Among 13 crystals of four elements, a crystal with a formation energy of -0.84 eV/atom within 0.07 eV/atom is sought. The candidates are calculated one after another with r2SCAN in the unnamed plane-wave code.

The mean nearest-neighbour distance of each candidate, known from earlier calculations, is listed in the following table.

```
candidate    structure  mean nearest-neighbour distance (Å)
Sc2AlIn2N5         R3m                                2.216
TaNbW2S8            Pm                                2.392
Al2AgAuS4         P3m1                                2.389
PdPt3SiGe3          Pm                                2.463
K3PSe2S2          Fmm2                                2.501
ZnCd3Hg2Te6       P3m1                                2.794
AlGa2In2Sb5        R3m                                2.706
NiCu3Ag2Sn2        R3m                                2.617
Na2V2S3O3          R3m                                2.191
YAlBi2O6        P4/mmm                                2.102
LiMg2GaS4        I-42m                                2.348
GeSnTeSe           R3m                                2.825
LaAl2AsO6          R32                                1.971
```

Earlier results indicate that, within crystals of four elements, the formation energy mostly rises with the mean nearest-neighbour distance: those with a larger mean nearest-neighbour distance have a higher formation energy. The search was directed on this basis.

The first crystal examined is PdPt3SiGe3, and its formation energy is -0.51 eV/atom.

To lower the result, a crystal with a smaller mean nearest-neighbour distance is selected: LiMg2GaS4 (2.348 Å). Its calculation yields -1.43 eV/atom.

A linear estimate from the two most recent results suggests a mean nearest-neighbour distance of roughly 2.422 Å. The closest candidate left is TaNbW2S8, at 2.392 Å, which yields -0.80 eV/atom.

This crystal meets the target within the tolerance and is thus the one being looked for.